Finding the biaxial strain in the (001) plane at which LaAlO3 (cubic perovskite) reaches a target minimum optical phonon frequency

For LaAlO3 (cubic perovskite), the biaxial strain in the (001) plane is sought at which the minimum optical phonon frequency equals 143 cm⁻¹ to within 2 cm⁻¹. The runs use LDA in the unnamed code. Calculations can be done at 0, +0.75, +1.5 and +2.25 % and at no other setting.

The first value, obtained at 0 %, is 165 cm⁻¹. A value that is too high at the outermost setting leaves a single direction open. The search therefore continues with +0.75 % and obtains 155 cm⁻¹. A straight line through the two latest results crosses the target near +1.65 %. The closest available setting is +1.5 %, and it yields 144 cm⁻¹. This is within the tolerance, and the search ends.